Our task is to find the biaxial strain in the (001) plane that brings the density of KMgF3 (cubic perovskite) to 3.07 g/cm³, within 0.01 g/cm³. Each trial is a calculation with PBE, run in GPAW. Not every setting can be computed. The runs are limited to -1.6, -0.8, 0, +0.8 and +1.6 %.

We start at +1.6 %. The result is 2.94 g/cm³. Here the result is too low. Since stretching a crystal usually lowers its density, we can tell where to look rather than guess. The next run uses 0 %, and it yields 3.01 g/cm³.

Following the straight line through the last two runs leads to about −1.37 %. So the next run is at −1.6 %, which yields 3.07 g/cm³. We are now within the tolerance, and the search is complete.

The runs described so far are gathered below. Each row is one run, listed in the order in which it was made.

| strain (%) | density (g/cm³) |
|---|---|
| 1.6 | 2.94 |
| 0 | 3.01 |
| −1.6 | 3.07 |